# Screening crystals of space group Pmc2_1 by isotopically pure lattice thermal conductivity at 300 K

We searched 8 crystals of space group Pmc2_1 for one with an isotopically pure lattice thermal conductivity at 300 K of 11 W/(m K), within 2 W/(m K), computing the isotopically pure lattice thermal conductivity at 300 K of each candidate in turn with PBEsol in VASP.

Earlier calculations give the transverse speed of sound of each candidate, listed below.

```
candidate  transverse speed of sound (km/s)
ZnBeTe2                               2.358
ZnBeS2                                3.649
AlGaPN                                4.128
GaInN2                                3.359
MgZnSe2                               2.139
B2PN                                  8.213
MgZnO2                                3.165
InAlN2                                3.797
```

Among crystals of space group Pmc2_1, a higher transverse speed of sound has mostly gone with a higher isotopically pure lattice thermal conductivity at 300 K in earlier results, and this guides which candidate to try.

The search began with GaInN2, with a result of 74 W/(m K).

This is too high, so we turned to a crystal with a lower transverse speed of sound: MgZnSe2, whose transverse speed of sound is 2.139 km/s, gives 10 W/(m K).

With this the target of 11 W/(m K) is met within the tolerance, and this crystal is the answer.